# Finding the share of Ge replaced by Si at which LaRu3Ge2 (P6/mmm) reaches a target volume per atom

At what share of Ge replaced by Si is the volume per atom of LaRu3Ge2 (P6/mmm) 16.96 Å³, to within 0.04 Å³? We find out with PBEsol calculations in VASP. Runs are possible only at 0, 25, 50, 75 and 100 %.

A run at 0 % opens the search with 17.14 Å³.

The first run sits at an end of the available range, and its value is too high. This leaves settings on one side only. The next run uses 50 % and gives 16.75 Å³.

The last two runs, joined by a straight line, point to about 23 %. The next run, at 25 %, the nearest available setting, gives 16.95 Å³.

With this result inside the tolerance, the search ends. It takes three runs in all.